We seek the biaxial strain in the (100) plane for which the density of SiSn3 (P-4m2) equals 5.19 g/cm³ within 0.01 g/cm³. The calculations are done with PBE using GPAW. Calculations could be carried out at -4.5, -3, -1.5 and 0 % and at no other settings.

The first run, at 0 %, gives 4.99 g/cm³. The result so far is too low. It is known that stretching a crystal usually lowers its density. The next run therefore uses -3 %. It gives 5.19 g/cm³. The result is within the tolerance. No further runs are needed.